The longitudinal speed of sound of PbS (rock salt) is to be brought to 3.22 km/s, within 0.03 km/s, by choice of the share of S replaced by Te. Runs at several settings are calculated with PBE in VASP. Runs may be carried out at 0, 25, 50, 75 and 100 %, and at no other settings.

The first run is made at 25 %, and 3.36 km/s is obtained.

The result is too high, and the direction cannot be told from a single run. At 75 %, 3.10 km/s is then found.

From a straight line through the last two results, the target is expected near 52 %. The run is made at 50 % and gives 3.21 km/s.

The target of 3.22 km/s is reached within the tolerance. No further settings were tried.